Screening point defects in crystals that contain titanium by change in volume per atom

One at a time, candidates from 10 point defects in crystals that contain titanium are calculated with HSEsol in the unnamed plane-wave code until one shows a change in volume per atom of 1.34 %, within 0.09 %.

The table below lists the distance to the site's neighbours of each candidate, taken from calculations made earlier.

```
candidate,crystal structure,defect,mean distance to neighbours (Å)
Ti2AlC,P6_3/mmc,12.5% Sn,2.961
TiC,rock salt,"Nb-doped, cell of 54 atoms",2.164
Ti5Sn3,P6_3/mcm,"Al-doped, cell of 32 atoms",2.812
Ti,hcp,5.56% Sr,3.024
TiIr3,Cu3Au type,"Nb-doped, cell of 32 atoms",2.708
Ti2N,I4_1/amd,25% V,1.967
Ti2Rh,I4/mmm,"Ta-doped, cell of 27 atoms",2.873
TiS,NiAs type,"Zr-doped, cell of 36 atoms",2.508
TiAl3,Cu3Au type,"Ge-doped, cell of 32 atoms",2.779
TiPt3,P6_3/mmc,"Au-doped, cell of 32 atoms",2.766
```

Among point defects in crystals that contain titanium, a larger distance to the site's neighbours has mostly gone together with a larger change in volume per atom in earlier results, and the choice of candidates follows this trend. The calculation for the first candidate, Nb-doped TiC, yields 0.46 %. Since the value is too low, Zr-doped TiS is chosen next for its larger distance to the site's neighbours of 2.508 Å. It yields 1.34 %. With this result the search is complete after two runs, and this crystal is the one sought.